The question addressed here is at which biaxial strain in the (001) plane the density of Nb6AuPt (Pm-3) comes to 11.57 g/cm³, allowing a deviation of 0.02 g/cm³. Calculations with PBE, run in VASP, are used to answer it. Calculations in this data set can be run only at -2.4, -1.6, -0.8 and 0 %, and no intermediate settings are available.

The initial run is made at 0 % and gives 11.17 g/cm³.

The result up to here was too low. Given that stretching a crystal usually lowers its density, the appropriate next setting was -1.6 %, and it gave 11.43 g/cm³.

According to a linear estimate based on the last two runs, the target is reached at about -2.46 %. The nearest available setting is -2.4 %, where the result is 11.56 g/cm³.

The run at -2.4 % gives 11.56 g/cm³, which meets the target of 11.57 g/cm³. In all, three runs were needed.